Calculations with PBEsol in Quantum ESPRESSO 7.5 serve to find the share of In replaced by Ga that brings the lattice parameter a of InP (zinc blende) to 5.7765 Å, to within 0.0200 Å. Calculations are available only at 0, 25, 50, 75 and 100 %, so the answer must be chosen from these settings.

Starting at 0 % gives 5.8737 Å. The value from the first run, made at a limiting setting, exceeds the target. The search therefore continues on the only side left, where 50 % gives 5.6542 Å. A straight line through the last two runs reaches the target near 22 %. The nearest available setting, 25 %, gives 5.7633 Å. The target of 5.7765 Å is thereby reached within the tolerance, after three runs in total.